**Finding the share of Sn replaced by Zr that gives SnS2 (CdI2 type) a chosen lattice parameter c**

At which share of Sn replaced by Zr does the lattice parameter c of SnS2 (CdI2 type) reach 5.929 Å, within 0.005 Å? Calculations with r2SCAN+D3(BJ) in VASP answer this. The choice is limited to 0, 25, 50, 75 and 100 %, since runs are possible only there.

The first result, at 75 %, is 5.869 Å. A second run is needed to find the direction, as the value is too low. At 100 % it gives 5.839 Å. Through the last two results, a straight line meets the target at about 25 %, so the next run is at 25 %. It gives 5.927 Å. The search therefore ends, since the result is within the tolerance.